A target band gap among crystals of space group Cm that contain oxygen

This exercise looks for a band gap of 0.42 eV, within 0.10 eV, among 13 crystals of space group Cm that contain oxygen. Candidates are run one after the other with PBEsol in the unnamed code. For guidance we use the mean atomic mass, which is known for all candidates:

```
candidate  mean atomic mass (u)
Zn8SO7                     41.7
AlGa3O6                    33.2
MgO                        20.2
Al3GaO6                    24.7
SnO                        67.4
Zn7BeO8                    37.2
Mg3Zn5O8                   33.0
TiO2                       26.6
ZnO                        40.7
KPH2SO3                    19.0
NiO2                       30.2
SrTiO3                     36.7
BaTiO3                     46.6
```

Within crystals of space group Cm that contain oxygen, earlier results show that the band gap is mostly smaller when the mean atomic mass is higher. Candidates are chosen with this in mind.

Starting with ZnO, we get 0.71 eV.

Since the value is above the target, the next choice is BaTiO3, whose mean atomic mass is higher at 46.6 u. The result is 2.28 eV.

BaTiO3 does not follow the rule of thumb: its result lies further from the target. Other factors besides the mean atomic mass matter, so we continue. Since the value is above the target, the next choice is SnO, whose mean atomic mass is higher at 67.4 u. The result is 0.38 eV.

With this result the target of 0.42 eV is met, and the search among the crystals is complete.